Among 8 crystals that contain copper, the one with a formation energy of -0.284 eV/atom is to be found, to within 0.040 eV/atom. The candidates are calculated one at a time in UPET 0.3.1 with PET-MAD-S 1.6.

For each candidate, the volume per atom has been calculated before. The values are as follows.

```
candidate,structure,volume per atom (Å³)
Nb2CuAg,P4mm,16.493
InCu2N,Cmcm,16.663
Lu4Cu4Se7S,Imm2,24.936
CuAuSn2,P-3m1,20.716
ZrCuSiAs,P4/nmm,16.204
ZrCuPb2,P4/nmm,21.755
LaCuSbCl,R3m,37.182
In8CuAu,C222,23.765
```

Among crystals that contain copper, a larger volume per atom has mostly been found together with a lower formation energy in earlier results. The search is guided by this rule.

First, CuAuSn2 is calculated, and a value of -0.070 eV/atom is found. This result is too high, so a crystal with a larger volume per atom is chosen next: In8CuAu, whose volume per atom is 23.765 Å³. It gives -0.092 eV/atom. A larger volume per atom should bring the value down, so Lu4Cu4Se7S is chosen, with 24.936 Å³. Its result is -1.164 eV/atom. Here a search is seen to end without a result. The guiding rule and the values obtained so far suggest that the wanted volume per atom lies between 23.765 Å³ and 24.936 Å³. However, no remaining candidate has a volume per atom in this window, so no further run is made. The closest value, -0.092 eV/atom, belongs to In8CuAu.